Search across 8 crystals of space group R3c. Target lattice parameter a: 6.3333 Å ± 0.0500 Å. Each candidate is run with WC in GPAW 26.7.0. Candidates with their known mean atomic mass:

\begin{tabular}{lr}
\hline
candidate & mean atomic mass (u) \\
\hline
ScGaO3 & 33 \\
AlGaO3 & 29 \\
NaNbO3 & 33 \\
ZnGeO3 & 37 \\
SiPbS3 & 66 \\
ScAlO3 & 24 \\
HfZnO3 & 58 \\
NaTaO3 & 50 \\
\hline
\end{tabular}

For crystals of space group R3c, a higher mean atomic mass has mostly gone with a larger lattice parameter a in earlier results. That trend steers the selection.

Starting point ScGaO3, result 5.1881 Å.

Result too low. Next candidate HfZnO3, mean atomic mass 58 u, higher than before. Result 5.2784 Å.

The result is below target, so SiPbS3, with a higher mean atomic mass of 66 u, is next. It gives 6.5998 Å.

Search closed without a match. From the results so far and the selection rule, the wanted crystal should have a mean atomic mass between 58 u and 66 u, but none of the untried candidates falls in that range. Closest result: 6.5998 Å for SiPbS3.